This section searches 13 films that contain sulfur for an ionisation energy of 7.288 eV, with a tolerance of 0.060 eV. We compute the ionisation energy of one candidate after another with r2SCAN in VASP.

The following table gives, for every candidate, the mean nearest-neighbour distance known from earlier calculations.

| candidate | crystal structure | film | mean nearest-neighbour distance (Å) |
|---|---|---|---|
| CdS(10-10) | wurtzite | 14.3 Å | 2.50 |
| Zn2BeSeS2(010) | Imm2 | 5.6 Å | 2.19 |
| Li2SO4(001) | P2_1/c | 7.9 Å | 1.59 |
| Ag3PS4(100) | Pmn2_1 | 15.1 Å | 2.22 |
| ZnHgSeS(11-20) | P3m1 | 8.1 Å | 2.37 |
| CdZnS2(11-20) | R3m | 5.9 Å | 2.33 |
| CdBiS2Br(100) | C2/m | 19.9 Å | 2.62 |
| CdHgS2(11-20) | R3m | 4.1 Å | 2.47 |
| Tl3AsSe2S(010) | Cm | 4.8 Å | 2.58 |
| KInS2(11-20) | R-3m | 5.9 Å | 2.66 |
| Ag2S(010) | Cmcm | 13.9 Å | 2.42 |
| Mg2SeS(110) | P4/mmm | 10.6 Å | 2.59 |
| Cd3Se2S(001) | Immm | 11.8 Å | 2.69 |

The choice of the next candidate follows a trend seen in earlier results for films that contain sulfur: a larger mean nearest-neighbour distance mostly comes with a lower ionisation energy.

We begin with CdZnS2(11-20), which gives 6.169 eV.

Too low a value calls for a smaller mean nearest-neighbour distance. With 1.59 Å, Li2SO4(001) fits, and its calculation yields 7.270 eV.

The result meets the target of 7.288 eV, so this crystal is the one sought.